Tuning the volume per atom of V3B2 (P4/mbm) through the biaxial strain in the (001) plane

Here the task is to find which biaxial strain in the (001) plane gives V3B2 (P4/mbm) a volume per atom of 9.86 Å³, within 0.01 Å³, and SevenNet-l3i5 calculations in SevenNet do the work. What we have to work with is a fixed set of settings, namely -1.6, -0.8, 0, +0.8 and +1.6 %.

We start at +1.6 %, which gives 10.06 Å³. The value so far is too high, and since stretching a crystal usually gives it more volume, the next setting to try is +0.8 %, which gives 9.98 Å³. We're heading in the right direction, just not far enough yet. Going on to -0.8 % gives 9.83 Å³. So the target lies between the results at -0.8 % and +0.8 %, and the next run goes at 0 %, in between. It gives 9.90 Å³. No available setting reaches the target. Between -0.8 % and 0 %, which are neighbours, the results straddle 9.86 Å³ without either landing within the tolerance. The closer result belongs to -0.8 %, at 9.83 Å³, and if we draw a straight line between the two points, the target falls at about -0.46 %.